For NiSi (Pnma), the pressure is varied until the density reaches 6.26 g/cm³ within 0.01 g/cm³, with each run calculated by PBEsol in Quantum ESPRESSO. The choice is limited to 0, 2.5, 5 and 10 GPa, because runs were possible only at these settings.

At 10 GPa, the first calculation gives 6.41 g/cm³.

Up to this point the value was too high. It is known that pressure raises the density, so the search moved to 5 GPa and obtained 6.26 g/cm³.

The run at 5 GPa gives 6.26 g/cm³, which meets the target of 6.26 g/cm³. In total, two runs were needed.